The task is to find the pressure at which ZrTiO4 (P2_1/m) has a lattice parameter b of 3.3488 Å, within 0.0060 Å. The calculations use PBE in VASP. The available settings are limited to 0, 2.5, 5 and 10 GPa.

The search starts at 0 GPa. The result is 3.4587 Å. So far the value is too high. It is known that pressure usually shortens the lattice parameters. This points to 5 GPa as the next setting. The result is 3.3917 Å. The linear estimate from the last two runs is about 8.2 GPa. The next run uses the nearest available setting, 10 GPa, and gives 3.3485 Å. This meets the target of 3.3488 Å. The search took three runs.